# Choice of biaxial strain in its plane for a target film height of NbMoS4 (single layer)

For NbMoS4 (single layer), the biaxial strain in its plane giving a film height of 3.22 Å (within 0.01 Å) is determined by GFN1-xTB calculations in tblite. Calculations are available only at -2, -1, 0, +1 and +2 %.

At 0 %, the first run yields 3.19 Å. The value is too low. With a single run the direction is unclear, so a second run is made at -2 %. It gives 3.24 Å. A straight line through the two latest results meets the target near -1.2 %, so -1 % is run next. It gives 3.22 Å. This lies within the tolerance, and the search is complete.